### Ba2TiSnO6 (Fm-3m): solving for the pressure at a wanted maximum zone-centre phonon frequency without LO shift

Target: maximum zone-centre phonon frequency without LO shift of Ba2TiSnO6 (Fm-3m) equal to 801 cm⁻¹ within 3 cm⁻¹, varying pressure. Method PBEsol, code GPAW. The setting can only take the values 0, 2, 4, 6 and 8 GPa.

First run, at 4 GPa: 775 cm⁻¹. The value is below target. To find the direction, a second run at 8 GPa gives 802 cm⁻¹. That is close enough to 801 cm⁻¹ to be within the tolerance, so no further runs are needed.